Question: which of 9 crystals of space group P2 has a formation energy of −0.42 eV/atom, within 0.09 eV/atom? Formation energy was calculated one candidate at a time with PBE in GPAW 26.7.0. Each candidate already has a calculated mean nearest-neighbour distance from earlier work. These are the values:

```
candidate,mean nearest-neighbour distance (Å)
CuAu3Sn2Sb2,2.7751
TaVTe4Se4,2.7026
Zr2TiMoSi8,2.5662
Y2TaSbO8,2.0041
BaCaAl7Ga,2.8079
SiGe2PbO8,1.8600
MgCdWMoO8,1.8921
ZrHfGe2O8,1.9392
InCu3O2,1.9465
```

The choice is guided by earlier results for crystals of space group P2, where a larger mean nearest-neighbour distance mostly came with a higher formation energy. ZrHfGe2O8 first: −2.43 eV/atom. Since the value is too low, a larger mean nearest-neighbour distance is needed. TaVTe4Se4, with 2.7026 Å, gives −0.34 eV/atom. That is close enough to −0.42 eV/atom to be within the tolerance, so this crystal is the one sought.